**Finding a crystal with a target entropy at 298 K among crystals that contain aluminium**

The question is which of 13 crystals that contain aluminium has an entropy at 298 K of 33.1 J/(K·mol of atoms), within 0.8 J/(K·mol of atoms). The entropy at 298 K is calculated for one candidate at a time with PET-OMAD-S in UPET 0.3.1.

Each candidate's mean atomic mass is known beforehand and shown below.

```
candidate   structure  mean atomic mass (u)
LiAl            Fd-3m                  17.0
Al4As3P         P-43m                  45.5
TaAl2B6          R-3m                  33.3
Al3Ag            R-3m                  47.2
Al2O3            R-3c                  20.4
ScAl2In        P4/mmm                  53.4
AlGa2InAs4      I-42m                  72.6
AlNi             Pmmn                  42.8
YAl         CsCl type                  57.9
Al3NiRhRu        P4mm                  57.3
TiAlNi2       Heusler                  48.1
GaAlP2           P3m1                  39.7
TiAl3          I4/mmm                  32.2
```

To choose the next candidate, it helps that for crystals that contain aluminium a higher mean atomic mass has mostly gone with a higher entropy at 298 K in earlier results.

First up is AlGa2InAs4, and its entropy at 298 K is 34.5 J/(K·mol of atoms). This is too high. Going to a lower mean atomic mass leads to Al3NiRhRu, at 57.3 u, which gives 24.8 J/(K·mol of atoms). That is too low, so the next candidate should have a higher mean atomic mass: YAl, with 57.9 u. It gives 32.6 J/(K·mol of atoms). So this is the one, and the search ends after three runs.